Which of 12 crystals that contain tin has a density of 7.56 g/cm³ within 0.10 g/cm³? Density is calculated one candidate at a time with PBE+D3(BJ) in VASP. Mean atomic mass, already known, for each candidate:

```
candidate          mean atomic mass (u)
ZrSnO4 (P-3m1)                       46
Hf2TiSnS8 (Cm)                       65
NbSn2S6 (P-3m1)                      58
GeSn3Se8 (P2/m)                      88
AgSn (R-3m)                         113
ZnSn2O3 (P2_1/m)                     58
GeSnS4 (P2/m)                        53
ZrHfSn2S8 (P3m1)                     64
NbSn3Se4S4 (P3m1)                    74
Hf2Sn2Te5S3 (Pm)                    111
Li2AuSn (F-43m)                      82
ZrSnSeS3 (P3m1)                      64
```

The search is guided by earlier results for crystals that contain tin: where the mean atomic mass is higher, the density is mostly higher as well. Candidate 1 is GeSn3Se8, with a density of 5.93 g/cm³. Since the target is undershot, the next candidate is AgSn, whose mean atomic mass is higher at 113 u, and it returns 8.83 g/cm³. The value is above the target, so the next candidate has a lower mean atomic mass. This is Hf2Sn2Te5S3 (111 u), which gives 6.49 g/cm³. The results and the search rule point to a mean atomic mass between 111 u and 113 u. No untried candidate falls inside that range, so the search stops here. The closest was Hf2Sn2Te5S3, at 6.49 g/cm³.